This entry tracks a search for the biaxial strain in the (010) plane that brings the density of Mg7ZnO8 (P2/m) to 3.817 g/cm³, within 0.020 g/cm³, using rigid-ion Morse calculations in LAMMPS. Bear in mind that we can only look at -3, -1.5, 0, +1.5 and +3 %, since those are the settings for which runs can be done here.

A first calculation at 0 % yields 3.985 g/cm³. The value so far is too high. Since stretching a crystal usually lowers its density, the next setting to try is +1.5 %, which gives 3.904 g/cm³. A straight-line estimate through the last two runs lands at about +3.1 %. Since +3 % is the nearest available setting, that was run next, giving 3.822 g/cm³. That is close enough to the target of 3.817 g/cm³, and the search ends.